A maximum zone-centre phonon frequency without LO shift of 493.74 cm⁻¹, within 20.00 cm⁻¹, is looked for among 9 crystals of space group P-6m2. Candidates are calculated singly with MACE-MPA-0+D3(BJ) in MACE.

From earlier calculations, the following values of bulk modulus are available for the candidates:

| candidate | bulk modulus (GPa) |
|---|---|
| Sc5GaN6 | 164 |
| Y2GaInSe6 | 61 |
| MgSc2SiO6 | 174 |
| Lu2YGaO6 | 153 |
| In2SeS | 33 |
| Y4As2S3 | 70 |
| Y4As2O3 | 103 |
| Al2SeS | 37 |
| Y4As2Se3 | 51 |

For crystals of space group P-6m2, earlier results indicate that the maximum zone-centre phonon frequency without LO shift is mostly higher when the bulk modulus is higher. This trend was applied when selecting candidates.

First, Al2SeS is tried, giving 436.95 cm⁻¹. Too low a value is found, so the search moves to a higher bulk modulus. For Y2GaInSe6, with 61 GPa, 228.18 cm⁻¹ is obtained. For Y2GaInSe6, the value moved away from the target, contrary to the rule of thumb. The bulk modulus is therefore not the only factor, and the search goes on. With the result below the target, Y4As2O3 is calculated next, as its bulk modulus of 103 GPa is higher. This yields 495.20 cm⁻¹. The search is complete at this point. The crystal sought is this one, found after three runs.